The question is which of 10 crystals that contain aluminium has a maximum zone-centre phonon frequency without LO shift of 373 cm⁻¹, within 20 cm⁻¹. To answer it, the maximum zone-centre phonon frequency without LO shift is calculated with PET-OMat-S in UPET, one candidate after the other.

Earlier calculations give the mean nearest-neighbour distance for every candidate, as shown in the table.

```
candidate,structure,mean nearest-neighbour distance (Å)
CeAlSn,I4_1md,2.8606
MnAlNiSn,F-43m,2.7326
NbAlPb2O6,P4/mmm,2.1080
AlGa2In2N5,I-4m2,2.0043
Al2In4As3P3,Cm,2.5213
AlB3As4,P-43m,2.1790
Al3CuAg3Pt,P4mm,2.6845
Zr6AlSiC4,P-6m2,2.4044
Sc4AlGa3N8,P3m1,2.0088
YScAl2N4,Pm,1.9672
```

Within crystals that contain aluminium, those with a larger mean nearest-neighbour distance have mostly shown a lower maximum zone-centre phonon frequency without LO shift in earlier results, and this guides the search.

First in line is Al3CuAg3Pt, with a calculated value of 269 cm⁻¹.

Since the value is too low, we turn to Al2In4As3P3, with a smaller mean nearest-neighbour distance of 2.5213 Å. The result is 371 cm⁻¹.

This crystal meets the target within the tolerance, which ends the search after two runs.